Which of 12 crystals of three elements has a band gap of 3.31 eV, within 0.10 eV? The band gap is calculated for one candidate at a time, with HSE06 in VASP 6.6.1. Relaxation of the crystal structures had been carried out with PBEsol in advance. Known values of the mean atomic mass for the candidates are given in the following table.

| candidate | structure | mean atomic mass (u) |
|---|---|---|
| La4N3F3 | P2/m | 65 |
| NaPO2 | Imm2 | 21 |
| NdSiO | R-3m | 63 |
| Al3P2N | P3m1 | 26 |
| CuSbS2 | P3m1 | 62 |
| Al4Bi3Sb | I4mm | 107 |
| TaBiTe4 | Pmn2_1 | 150 |
| AgAuI2 | R3m | 140 |
| NaCuO | P4/mmm | 34 |
| Sc2InN3 | Immm | 41 |
| Ge3SnSe8 | C2 | 81 |
| ZrSi2N4 | R3m | 29 |

Among crystals of three elements, a higher mean atomic mass has mostly been found together with a smaller band gap in earlier results, and the selection was guided accordingly. The search begins with Ge3SnSe8, which gives 2.23 eV. A crystal with a lower mean atomic mass is required, as the last value is too low. Sc2InN3, whose mean atomic mass is 41 u, yields 2.25 eV. The last value lies below the target. Moving to a lower mean atomic mass, NaPO2 (21 u) is calculated, and 3.24 eV is obtained. The target of 3.31 eV is matched within the tolerance by this crystal, and the search was closed after three runs.